Which of 12 sheets that contain antimony had an ionisation energy of 4.945 eV, within 0.040 eV? To find out, we calculated the ionisation energy of one candidate at a time, using LDA in GPAW 26.7.0. As a first step, done beforehand, the crystal structures had been relaxed with r2SCAN+D3(BJ).

Before starting, we collected the band gap of every candidate from earlier calculations, as shown in the following table.

<table>
<tr><th>candidate</th><th>form</th><th>band gap (eV)</th></tr>
<tr><td>BiSbTe2Se</td><td>single layer</td><td>0.72</td></tr>
<tr><td>BiSb5Te9</td><td>2 layers</td><td>0.47</td></tr>
<tr><td>BiSbSe3</td><td>3 layers</td><td>0.26</td></tr>
<tr><td>SbAsI6</td><td>single layer</td><td>2.01</td></tr>
<tr><td>BiSbTe3</td><td>single layer</td><td>0.73</td></tr>
<tr><td>Bi3SbTe3Se3</td><td>single layer</td><td>0.78</td></tr>
<tr><td>SbI3</td><td>2 layers</td><td>2.05</td></tr>
<tr><td>Bi2Sb4Te9</td><td>2 layers</td><td>0.49</td></tr>
<tr><td>YSbI6</td><td>2 layers</td><td>2.60</td></tr>
<tr><td>BiSb3Se6</td><td>single layer</td><td>0.52</td></tr>
<tr><td>Sb2TeSe2</td><td>turned 180°, Se over Te</td><td>0.50</td></tr>
<tr><td>Sb4Te5Se</td><td>single layer</td><td>0.58</td></tr>
</table>

We used a trend seen in earlier results for sheets that contain antimony: those with a larger band gap mostly had a higher ionisation energy. This guided which candidate we picked. As the first candidate we took YSbI6. The result was 6.226 eV. Too high. We moved to a crystal with a smaller band gap and chose BiSb5Te9, at 0.47 eV. Its result was 4.891 eV. We drew a straight line through the last two results. It reached the target at a band gap of about 0.56 eV, so we took Sb4Te5Se, the closest remaining candidate at 0.58 eV. It gave 4.975 eV. That was close enough, and we had found the crystal we were after.